I want to know at what biaxial strain in the (100) plane the volume per atom of ZnAlRe2Mo2 (Cm) comes to 15.55 Å³, within 0.02 Å³, and I determine this from PBE calculations run in CP2K. My runs are limited to 0, +1.2, +2.4 and +3.6 %.

A first calculation at +1.2 % yields 15.22 Å³. It is known that stretching a crystal usually gives it more volume. The value I have is too low, so I stepped to +3.6 % on the appropriate side and obtained 15.55 Å³. This value is acceptable, and I stopped the search.